Which of 11 crystals that contain bismuth has a Debye temperature of 256 K, within 5 K? To find out, the Debye temperature is calculated for one candidate at a time with PBE in GPAW.

For each candidate, the mean atomic mass is known in advance, as shown in the following table.

| candidate | structure | mean atomic mass (u) |
|---|---|---|
| Ba2AgAuBi2 | P-6m2 | 166.2 |
| Mg3Bi | Cu3Au type | 70.5 |
| BaAgBi | P6_3/mmc | 151.4 |
| Al4BiSb3 | P-4m2 | 85.3 |
| K3Bi | P6_3/mmc | 81.6 |
| InBi | zinc blende | 161.9 |
| Li3LaBiP | P3m1 | 66.6 |
| K2Ca2BiAs | P4mm | 73.7 |
| Li3Bi | P6_3/mmc | 57.4 |
| YBi | rock salt | 148.9 |
| YPdBi | half-Heusler | 134.8 |

For crystals that contain bismuth, earlier results suggest that the mean atomic mass and the Debye temperature tend to move in opposite directions: a higher mean atomic mass mostly comes with a lower Debye temperature. This guides the choice of candidates.

Taking Ba2AgAuBi2 first, we obtain 166 K. Since the value lies below the target, we turn to a crystal with a lower mean atomic mass, namely K3Bi with 81.6 u, and obtain 131 K. The calculation for K3Bi goes against the rule of thumb, since the result moved away from the target. Other factors besides the mean atomic mass matter, but we continue the search. Being below the target, the result points toward a lower mean atomic mass, so we calculate Li3Bi (57.4 u) and find 255 K. After three runs, Li3Bi gives 255 K and so satisfies the target of 256 K.